For TiSiC2 (P3m1), the biaxial strain in the (0001) plane is to be found at which the minimum direct gap equals 1.140 eV within 0.020 eV. Runs are made with PBE in VASP. Calculations are available only at the settings -2.4, -1.2, 0, +1.2 and +2.4 %.

The first run, at 0 %, gives 1.090 eV.

The value is below the target, and the direction of change is not yet known, so −2.4 % is tried next. It gives 0.835 eV.

The direction was wrong, and the setting is therefore moved to the other side, to +1.2 %. This gives 1.111 eV.

The result moved toward the target without reaching it. Continuing to +2.4 % gives 1.151 eV.

The target of 1.140 eV is thus reached within the tolerance, and the search ends here.

The exact target, 1.140 eV, corresponds to about +2.07 % when the runs are interpolated.